Selection from crystals of space group P1 by band gap

To identify which of 12 crystals of space group P1 reaches a band gap of 4.142 eV within 0.100 eV, the band gap is calculated candidate by candidate with PBEsol as implemented in VASP. As a starting point, the mean nearest-neighbour distance of each candidate, as determined in earlier calculations, is shown below.

```
candidate      mean nearest-neighbour distance (Å)
GeSnTe3S                                     2.471
AlIn7O12                                     2.068
Na2CaZrO4                                    2.185
K4ZnCd3O6                                    2.235
HfTiV2O8                                     1.876
Mg6Zn4CdHgO12                                1.987
Al2GaInSe6                                   2.397
BaPb2As2O8                                   1.886
HfTi2Si3O12                                  1.681
Cu2Au3Sn                                     2.636
Mg4Si3GeN8                                   1.835
Nb2AsP                                       2.532
```

In earlier results for crystals of space group P1, crystals with a larger mean nearest-neighbour distance were mostly found to have a smaller band gap, and this was taken into account in choosing the next candidate.

The search is begun with Cu2Au3Sn, giving 0.000 eV. The result lies below the target. Accordingly, HfTiV2O8, whose mean nearest-neighbour distance of 1.876 Å is smaller, is calculated next and gives 0.000 eV. To raise the result, a crystal with a smaller mean nearest-neighbour distance is selected: HfTi2Si3O12 (1.681 Å). Its calculation yields 4.145 eV. This crystal meets the target within the tolerance and is thus the one being looked for.